AlSb (zinc blende): adjusting share of Al replaced by In to reach a chosen lattice parameter a

At which share of Al replaced by In does the lattice parameter a of AlSb (zinc blende) come to 6.09 Å, within 0.02 Å? We answer this with LDA runs in GPAW 26.7.0. We can run the calculations only at 0, 25, 50, 75 and 100 %.

First run at 75 %: 6.34 Å. That is too high, and one run does not show which way to go. A second run at 50 % gives 6.26 Å. Right direction, too short a step. The next run at 25 % gives 6.18 Å. The trend is right but the step too small. We push on to 0 % and obtain 6.10 Å. That is within the tolerance. The search takes four runs in total.